A crystal with a set minimum optical phonon frequency among elemental crystals

Goal: among 12 elemental crystals, one with a minimum optical phonon frequency of 152.51 cm⁻¹, within 6.00 cm⁻¹. Candidates run one by one with PBE in VASP 6.6.1.

Earlier calculations give the mean nearest-neighbour distance of each candidate:

```
candidate      mean nearest-neighbour distance (Å)
Ir (hcp)                                    2.7374
Ru (P6_3/mmc)                               2.6808
Si (Ia-3)                                   2.3380
Os (hcp)                                    2.6928
Ti (P6/mmm)                                 2.7022
Rh (hcp)                                    2.6976
Hf (hcp)                                    3.1318
Be (hcp)                                    2.2114
Au (P6_3/mmc)                               2.9127
K (hcp)                                     4.6682
Ru (hcp)                                    2.6603
Ge (I4/mmm)                                 2.4952
```

The choice is guided by earlier results for elemental crystals: where the mean nearest-neighbour distance is larger, the minimum optical phonon frequency is mostly lower. Start with Ge. Its minimum optical phonon frequency is 70.82 cm⁻¹. That is too low, so the next candidate has a smaller mean nearest-neighbour distance: Be, with 2.2114 Å. It gives 470.63 cm⁻¹. The last two results, joined by a straight line, reach the target at a mean nearest-neighbour distance of approximately 2.4372 Å. The next candidate is therefore Si (2.3380 Å), giving 155.81 cm⁻¹. That meets the target. The search ends with this crystal after three runs.